The goal is an effective electron mass of 0.19 mₑ, within 0.04 mₑ, among 15 crystals that contain gallium. The candidates are calculated one by one with r2SCAN in VASP.

For each candidate, the band gap is known from earlier work, and the table below summarises it.

| candidate | structure | band gap (eV) |
|---|---|---|
| Sc3GaH12 | R-3m | 1.631 |
| LiGaSe2 | Pna2_1 | 2.732 |
| AlGa4As4P | Imm2 | 1.426 |
| AlGa3In2Sb2As4 | C2 | 0.295 |
| GaN | rock salt | 1.105 |
| MgZnGa2In2O8 | Pm | 2.149 |
| Ga2PbTe4 | Cccm | 0.994 |
| Ga2Ge2O7 | C2/c | 3.462 |
| NaGaF4 | Cmcm | 5.935 |
| Al2Ga3InN6 | R3 | 2.452 |
| Y3Al3Ga2N8 | Pm | 1.766 |
| Zn3GaInO6 | R3m | 0.868 |
| HfAlGaMoO8 | Cm | 1.964 |
| AlGaInAs3 | Imm2 | 0.960 |
| Al2Ga2SiO8 | Cm | 4.135 |

For crystals that contain gallium, earlier results suggest that the band gap and the effective electron mass mostly rise together, so those with a larger band gap tend to have a larger effective electron mass. This guides the choice. The first candidate is NaGaF4, and its effective electron mass comes out as 0.55 mₑ. That is too high, so a crystal with a smaller band gap is next: Al2Ga2SiO8, whose band gap is 4.135 eV. It gives 0.38 mₑ. The linear estimate from the last two results is a band gap of about 2.123 eV, so we take MgZnGa2In2O8, whose band gap of 2.149 eV is nearest among those left. It gives 0.25 mₑ. Fitting a straight line through the two most recent results gives a band gap of about 1.232 eV, and the nearest remaining candidate, GaN at 1.105 eV, yields 0.24 mₑ. The target lies below this value. The next crystal should have a smaller band gap, and Ga2PbTe4, at 0.994 eV, is chosen. Its result is 0.28 mₑ. The result for Ga2PbTe4 moved away from the target, against the rule of thumb, so the band gap is clearly not all that counts. The search continues. Because the result is too high, we choose Zn3GaInO6 next, whose band gap of 0.868 eV is smaller. Its value is 0.18 mₑ. This is the crystal we were looking for, so the search ends here, after six runs.